Tuning the mean nearest-neighbour distance of Al2Ga2Se3S (P3m1) through the pressure

The aim of this part of the work was to locate the pressure for which the mean nearest-neighbour distance of Al2Ga2Se3S (P3m1) equals 2.3753 Å within a tolerance of 0.0030 Å. The calculations were carried out with PBE+D3(BJ) in ABINIT. Since runs are possible only at 0, 1.5, 3 and 6 GPa, the answer is restricted to these values.

The first calculation, at 0 GPa, gives 2.4245 Å. It is known that pressure usually brings the atoms closer together. As the current result was too high, this pointed to 1.5 GPa as the next setting, and the run there gave 2.4100 Å.

Drawing a straight line through the last two points suggests that the target is reached at roughly 5.1 GPa. At the nearest available setting, 6 GPa, the calculation yields 2.3741 Å. This is close enough to the target of 2.3753 Å to fall within the tolerance, which ended the search.